### Looking through crystals that contain aluminium for a crystal of the right Fermi velocity

Out of 12 crystals that contain aluminium, which one has a Fermi velocity of 2.5 ×10⁵ m/s, to within 0.3 ×10⁵ m/s? I calculated the candidates one by one with LDA in Quantum ESPRESSO. Before these calculations, the structures had been relaxed with a different method, PBE. Here is the mean atomic mass of every candidate, which is already available.

\begin{tabular}{lrr}
\hline
candidate & structure & mean atomic mass (u) \\
\hline
ZrAlCu2 & Heusler & 61.3 \\
Al2Pt & I4/mmm & 83.0 \\
AlFePN & P3m1 & 32.0 \\
TaAlRu2 & P4/mmm & 102.5 \\
TiAl & WC type & 37.4 \\
AlFe3 & Fm-3m & 48.6 \\
AlFeSbN & P3m1 & 54.6 \\
NbAl & WC type & 59.9 \\
Al2CoCu & P4/mmm & 44.1 \\
HfAl & WC type & 102.7 \\
Al2AgPd & Heusler & 67.1 \\
AlCo2Ni & Pmmm & 50.9 \\
\hline
\end{tabular}

Earlier results show that, for crystals that contain aluminium, those with a higher mean atomic mass mostly have a higher Fermi velocity. The choice of candidates follows this.

First up is TaAlRu2, and its Fermi velocity is 4.5 ×10⁵ m/s. The value is above the target. A crystal with a lower mean atomic mass is needed, so I took Al2Pt (mean atomic mass of 83.0 u), and it gives 9.7 ×10⁵ m/s. Against the trend, Al2Pt ends up further from the target. That means the mean atomic mass does not account for everything. Since the result is too high, I moved to a crystal with a lower mean atomic mass, namely AlFePN (32.0 u), which gives 2.6 ×10⁵ m/s. This crystal matches the target within tolerance, which ends the search.